### Finding the pressure that gives Zr3Hf2O10 (R-3m) the density we want

To find the pressure at which the density of Zr3Hf2O10 (R-3m) comes to 8.242 g/cm³ (within 0.009 g/cm³), I did a series of PET-MAD-S 1.6+D3(BJ) calculations with UPET. Keep in mind that the calculations can only be done at 0, 2, 4 and 6 GPa.

The first run, at 6 GPa, gave 8.299 g/cm³.

With the current value too high, and given that pressure raises the density, the sensible next step was 4 GPa. It produced 8.239 g/cm³.

With that, the target of 8.242 g/cm³ is met within the tolerance, and the search is done.